## Exercise: tuning the band gap of Al2O3 (R-3c) through the biaxial strain in the (0001) plane

Our target is a band gap of 6.06 eV for Al2O3 (R-3c), with a tolerance of 0.03 eV. The quantity to vary is the biaxial strain in the (0001) plane. Calculations are done with PBE in SIESTA 5.4.2. Only the settings -1, -0.5, 0, +0.5 and +1 % are available for the calculations.

At 0 %, the calculation gives 5.84 eV. This is too low. One run alone does not tell us which way to go, so we try +1 %. It gives 5.54 eV. A straight line through the last two runs reaches the target at about -0.73 %. The nearest available setting is -0.5 %. It gives 5.95 eV. The linear estimate is -0.90 %. Of the available settings, -1 % is nearest. It yields 6.04 eV. The tolerance is met. The search took four runs.

The table that follows repeats each run described above. The runs are given in the order in which they were made.

```
strain (%)  band gap (eV)
0                    5.84
1                    5.54
-0.5                 5.95
-1                   6.04
```